For Ge (diamond), we look for the share of Ge replaced by As at which the distance to the site's neighbours comes to 2.4706 Å within 0.0100 Å. All runs use r2SCAN+rVV10 and are done in the unnamed code. Runs can be done at 0, 1.85, 3.12 and 6.25 %, but not at any setting in between or beyond.

The search begins at 0 %, with a result of 2.4481 Å.

The first run used the setting at one end of the range, and its value came out too low. That leaves only settings on one side, so the next run uses 1.85 %. It gives 2.5022 Å. The target of 2.4706 Å sits between the results of two neighbouring settings, 0 % and 1.85 %, but neither result is close enough. 0 % is the nearer of the two, with 2.4481 Å. Joining the two results with a straight line gives an estimate of about 0.8 %.